The biaxial strain in the (0001) plane is sought at which TiWN2 (P-6m2) has a density of 10.89 g/cm³ within 0.02 g/cm³. Each run is a PBEsol calculation in GPAW 26.7.0. Settings other than -1, 0, +1 and +2 % are not available.

Starting at 0 % gives 11.19 g/cm³. So far the value is too high, and stretching a crystal usually lowers its density. This points to +1 %, which gives 11.04 g/cm³.

A straight line through the last two runs reaches the target at about +2.0 %. The nearest available setting, +2 %, gives 10.89 g/cm³. The target 10.89 g/cm³ is met within the tolerance, which ends the search after three runs.